The aim here is to find the pressure at which the volume per atom of ZrTiO4 (R-3m) comes to 9.6 Å³, within 0.1 Å³. Each step is a PBEsol calculation run in VASP. Calculations are available only at 0, 5, 10 and 20 GPa, so the answer has to be one of these settings.

The first run, at 0 GPa, gives 10.0 Å³.

At present the result is too high. We know that pressure lowers the volume per atom, and this points towards 10 GPa. That setting gives 9.6 Å³.

This is within the tolerance, so the search ends here.